The aim of this numerical experiment is to find the strain along [010] under uniaxial stress at which the volume per atom of Si2GeC (Cm) reaches 14.502 Å³, within 0.010 Å³, using LDA calculations in CP2K 2026.2. Only the settings -1, 0, +1 and +2 % are admissible in the runs, which means that the search proceeds over these values alone.

A first calculation at 0 % gives a value of 14.569 Å³. As the current result is too high and stretching a crystal usually gives it more volume, the search continues on the side this indicates, with -1 %. That run gives 14.497 Å³. This lies within the tolerance around the target of 14.502 Å³, so the search ends here after two runs.